At which pressure does the volume per atom of BaGa2As2 (P2_1/c) reach 23.1 Å³, within 0.1 Å³? Calculations with PBEsol in GPAW answer this. For this question the available settings are 0, 1.5, 3 and 4.5 GPa, and the answer must be drawn from among them.

A first calculation at 3 GPa yields 23.7 Å³. It helps here to recall that pressure lowers the volume per atom. The value obtained so far is too high, so the next run uses 4.5 GPa, on the side this indicates, and yields 23.1 Å³. That is within the tolerance. The answer is 4.5 GPa, with a value of 23.1 Å³, found after two runs.